The task is to pick out, from 14 crystals of space group P4/mmm, a crystal whose formation energy is −0.89 eV/atom within 0.09 eV/atom. Candidates are run one after another with LDA in Quantum ESPRESSO. Mean nearest-neighbour distance for each candidate, from earlier calculations:

```
candidate  mean nearest-neighbour distance (Å)
V2CN                                      2.03
CaMg2BiN                                  2.41
GaAlN2                                    2.05
ZrTiN2                                    2.18
ZnSnS2                                    2.84
CdFeF4                                    2.19
TiNbCN                                    2.15
CaZrSeO2                                  2.33
Y6SiPbC2                                  2.57
SrCaSn2O6                                 2.17
ZrTaSi2                                   2.58
AlCu2Mo3                                  2.61
ZnPt5Si                                   2.51
TaCo2Cu                                   2.50
```

For crystals of space group P4/mmm, a larger mean nearest-neighbour distance has mostly gone with a higher formation energy in earlier results. This guides the choice here.

The first crystal calculated is TiNbCN, giving −1.35 eV/atom.

Result below target. Next candidate CaZrSeO2, whose mean nearest-neighbour distance of 2.33 Å is larger. It gives −2.72 eV/atom.

This went the wrong way. CaZrSeO2 does not follow the rule, so there is more to it than the mean nearest-neighbour distance. Search continues. Since the last result is too low, tried ZnSnS2 (a larger mean nearest-neighbour distance, 2.84 Å) and got −0.13 eV/atom.

The last two results, joined by a straight line, meet the target at a mean nearest-neighbour distance of about 2.69 Å. Of the remaining crystals, AlCu2Mo3 (2.61 Å) is closest. It gives 0.11 eV/atom.

Against the rule of thumb, AlCu2Mo3 ends up further from the target. Evidently the mean nearest-neighbour distance alone does not decide it. Continuing the search. Result above target. Next candidate CaMg2BiN, whose mean nearest-neighbour distance of 2.41 Å is smaller. It gives −0.88 eV/atom.

This crystal meets the target of −0.89 eV/atom. Search ended after five runs.